Task: find which of 8 sheets that contain selenium has an in-plane Young's modulus of 53.73 N/m, within 2.00 N/m. In-plane Young's modulus is calculated one candidate at a time with r2SCAN+SOC in the unnamed plane-wave code.

The mean nearest-neighbour distance of each candidate is known from earlier calculations and is listed below.

```
candidate,mean nearest-neighbour distance (Å)
ZrSnSe4,2.70
TaSeS,2.51
NbWSe4,2.55
GaInSe2,2.56
WSn3SeS7,2.49
GaSe,2.45
WSeS,2.45
NbSeS,2.52
```

In earlier results for sheets that contain selenium, the mean nearest-neighbour distance and the in-plane Young's modulus mostly move in opposite directions. A candidate with a larger mean nearest-neighbour distance is therefore expected to have a lower in-plane Young's modulus.

1. The first candidate is GaInSe2, with an in-plane Young's modulus of 62.35 N/m.
2. The result is above target. Next is ZrSnSe4, with a larger mean nearest-neighbour distance of 2.70 Å, giving 52.76 N/m.

This is close enough to 53.73 N/m. The crystal sought has been found after two runs.